Among 9 crystals that contain zirconium, one is sought whose effective hole mass equals 1.766 mₑ within 0.070 mₑ. The candidates are calculated one after the other with r2SCAN in VASP.

The table below lists the band gap of each candidate, as obtained in earlier calculations.

```
candidate       structure  band gap (eV)
ZrPtGe       half-Heusler          1.361
ZrSiGeSnO8           Pmmm          1.873
ZrSiO4           I4_1/amd          5.228
YSc3ZrHfO10            Cm          5.021
ZrSO         half-Heusler          1.517
ZrHf3O8              Immm          4.300
ZrHfTi2O8             I-4          3.613
ZrHfSe4                Pc          0.996
KZrTiBiO6              Cm          3.365
```

Earlier results for crystals that contain zirconium show that those with a larger band gap mostly have a larger effective hole mass. This guides the choice of candidates.

Starting with KZrTiBiO6, the calculated effective hole mass is 1.013 mₑ. The result lies below the target. The next choice is therefore YSc3ZrHfO10, whose band gap of 5.021 eV is larger. Its result is 1.765 mₑ. The search is thus complete: this crystal meets the requirement within the tolerance.